## Search over biaxial strain in the (10-10) plane for a given strain normal to the plane of YB2 (P6/mmm)

This section determines, by PBEsol calculations in the unnamed plane-wave code, the biaxial strain in the (10-10) plane that brings the strain normal to the plane of YB2 (P6/mmm) to −0.41 % with a tolerance of 0.05 %. Calculations can be run only at the following settings: -1.5, -0.75, +0.75 and +1.5 %.

Run one is made at −0.75 % and gives 0.28 %. It is known that a crystal that is stretched in a plane usually gets thinner across it. With the present value too high, the search therefore moves to +0.75 %, which returns −0.26 %. A straight line through the last two runs reaches the target at about +1.17 %. The nearest available setting is +1.5 %, which gives −0.51 %. Linear interpolation between the results for +0.75 % and +1.5 % reaches the target of −0.41 % at about +1.20 %, which is not an available setting. Neither neighbour lies within tolerance, and the nearer result is that of +1.5 %, at −0.51 %.